### Finding a crystal with a chosen formation energy among crystals of space group P4/mmm

Which of 10 crystals of space group P4/mmm has a formation energy of -1.06 eV/atom, within 0.09 eV/atom? To answer this, the formation energy is calculated for one candidate at a time with r2SCAN in GPAW. Earlier calculations provide the mean nearest-neighbour distance of every candidate, as listed in the following table.

| candidate | mean nearest-neighbour distance (Å) |
|---|---|
| TaNbP2 | 2.5280 |
| ZrHfC2 | 2.3387 |
| GaH2F | 1.7745 |
| HfSiO4 | 2.0627 |
| ZnGeTe2 | 2.9073 |
| TaVRu2 | 2.6190 |
| SrHf2PbO6 | 2.2306 |
| MnAlCo2 | 2.4455 |
| Cs2SrV4O12 | 1.8900 |
| HfTaGe2 | 2.6537 |

Earlier results for crystals of space group P4/mmm show that those with a larger mean nearest-neighbour distance mostly have a higher formation energy. This trend, which holds for crystals of space group P4/mmm, guides the choice of candidates.

Beginning with TaVRu2, the result is -0.32 eV/atom.

This is too high, so the next candidate has a smaller mean nearest-neighbour distance: ZrHfC2, with 2.3387 Å. It gives -1.10 eV/atom.

This crystal matches the target within the tolerance and is the one sought.